The task is to determine the biaxial strain in the (001) plane that brings the density of NbVO4 (Pmmm) to 5.133 g/cm³, allowing a deviation of 0.008 g/cm³. Each run is a PBE calculation in VASP. Consider only 0, +0.5, +1 and +1.5 %, since runs at any other setting are not possible here.

The run at 0 % returns 5.151 g/cm³. The current result is too high. It is known that stretching a crystal usually lowers its density. The search therefore moves to +0.5 %, which gives 5.112 g/cm³. Result. Between 0 % and +0.5 % there is no further setting, and the target 5.133 g/cm³ lies between their results. Neither is within the tolerance. The best available choice is 0 %, which gives 5.151 g/cm³. Interpolating linearly, the target corresponds to about +0.23 %.